## Screening crystals that contain selenium for a target volume per atom

Which of 11 crystals that contain selenium has a volume per atom of 26.2 Å³, to within 0.4 Å³? Each candidate is calculated in turn with PBE in VASP.

The mean atomic mass of each candidate is already known and is listed below.

```
candidate,structure,mean atomic mass (u)
ZnCd2Se2S,R3m,80.0
TiPdSe4,P2/m,78.4
As3Se,P-6m2,75.9
Si4Se3,P-42m,49.9
AsSe3,Cu3Au type,78.0
Ga2GeSe2,I4/mmm,74.0
Be2Se,P2/c,32.3
ScTiSe,P-6m2,57.3
Ga2Se,antifluorite,72.8
Sn3SeS2,I4/mmm,83.2
Ti3Se,Cu3Au type,55.6
```

Candidates are picked using a trend seen in earlier results for crystals that contain selenium, where a higher mean atomic mass mostly goes with a larger volume per atom.

The first candidate is As3Se, with a volume per atom of 19.7 Å³. The result falls short of the target, so a crystal with a higher mean atomic mass is needed. Sn3SeS2, with 83.2 u, gives 26.0 Å³. With this result the crystal sought has been found, and the search ends.